### On the share of Si replaced by Ge required for a specified transverse speed of sound in Si (diamond)

Calculations with PBE in GPAW 26.7.0 are used to find the share of Si replaced by Ge at which the transverse speed of sound of Si (diamond) matches 4.74 km/s, with a tolerance of 0.09 km/s. Runs were possible at 0, 12.5, 50 and 75 % only, and the discussion below is confined to these settings.

At 50 %, the initial calculation yields a value of 3.83 km/s. This value is below the target, and a single run does not reveal in which direction the setting should change. A second calculation is therefore made at 75 %, giving 3.38 km/s.

The value moved away from the target, so the next calculation is made on the opposite side, at 0 %. It gives 5.23 km/s. A linear estimate based on the last two runs places the target near 20 %. The closest setting that can be used is 12.5 %, and there the result is 4.75 km/s. The result agrees with the target of 4.74 km/s to within the tolerance, so no further runs are required.